This entry records the search for a crystal, among 15 single layers, with an ionisation energy of 5.432 eV, within 0.090 eV. The ionisation energy is calculated with PBE in ABINIT, one candidate at a time. All structures used here were previously relaxed with PBEsol. The band gap of each candidate is known from earlier calculations and is listed below.

| candidate | band gap (eV) |
|---|---|
| Sb2Te3 | 0.771 |
| AlP | 2.360 |
| BiSbBr6 | 2.586 |
| AlBP2 | 1.668 |
| CaCdCl4 | 4.218 |
| BP | 0.897 |
| AlBAs2 | 1.446 |
| WMoTe4 | 1.169 |
| WMoS4 | 1.815 |
| AlBN2 | 3.307 |
| InSe | 1.769 |
| InS | 2.071 |
| GeS | 1.334 |
| ZnSnBr6 | 2.118 |
| ZnSnI6 | 0.946 |

The search is guided by earlier results for single layers: in these, a larger band gap is mostly accompanied by a higher ionisation energy. BP is taken as the starting candidate, and its ionisation energy is found to be 5.109 eV. This lies below the target. With its larger band gap of 1.169 eV, WMoTe4 is calculated next and gives 4.716 eV. For WMoTe4 the value moved in the wrong direction. This indicates that the band gap does not fully determine the result, and the search goes on. With the value too low, WMoS4 is chosen next for its larger band gap of 1.815 eV. The calculation returns 5.805 eV. A straight line through the last two results puts the target at a band gap of about 1.594 eV. Among the remaining candidates, AlBP2 comes nearest, with 1.668 eV, and it gives 5.253 eV. Too low. The search turns to InSe, whose band gap of 1.769 eV is larger, and finds 5.396 eV. The result is within the tolerance, and the search ends with this crystal.